### Transverse strain of Ti (P6/mmm) as a function of strain along [1-100] under uniaxial stress

For Ti (P6/mmm), the strain along [1-100] under uniaxial stress is sought at which the transverse strain equals 0.255 % to within 0.030 %. Each run uses PET-OMAD-S in UPET. Calculations are available only at -1, -0.5, +0.5 and +1 %.

A first calculation at +0.5 % gives -0.122 %.

The value so far is too low. Since a crystal that is stretched in one direction usually shrinks across it, the next setting is -0.5 %, which gives 0.135 %.

A straight line through the last two runs reaches the target at about -0.97 %. The nearest available setting is -1 %, which gives 0.266 %.

This run is within the tolerance, and the search concludes after three runs.